Which shear strain between [100] and [001] puts the mean nearest-neighbour distance of Zr3HfN4 (Cmmm) at 2.245 Å, within 0.001 Å? Calculations with r2SCAN in VASP settle it. Runs are only available at 0, +1.12, +2.25 and +3.38 %.

The first run, at 0 %, gives 2.264 Å. The value from the first run, at the edge of the available settings, is too high. That leaves one direction only, and +2.25 % gives 2.245 Å. This is within the tolerance, and the search is done.